Biaxial strain in the (001) plane and the band gap of Te2C (Pbcn)

The task for Te2C (Pbcn) is to find the biaxial strain in the (001) plane that brings its band gap to 1.81 eV, within 0.02 eV, using TASK calculations in VASP. For the structures, a prior HSE06+D3 relaxation was used. We can run at -2.4, -1.2, 0, +1.2 and +2.4 %, with nothing in between.

First run at 0 %: 1.64 eV.
The value lies below the target. Since one run cannot tell which direction helps, a second is made at -2.4 %, with 1.40 eV.
The target should fall at about +1.7 %, going by a straight line through the last two runs. +1.2 % is the nearest available choice and gives 1.73 eV.
Fitting a straight line to the last pair of runs points to about +2.1 %. At +2.4 %, the nearest setting on offer, the result is 1.82 eV.
That is within tolerance, so the search stops here.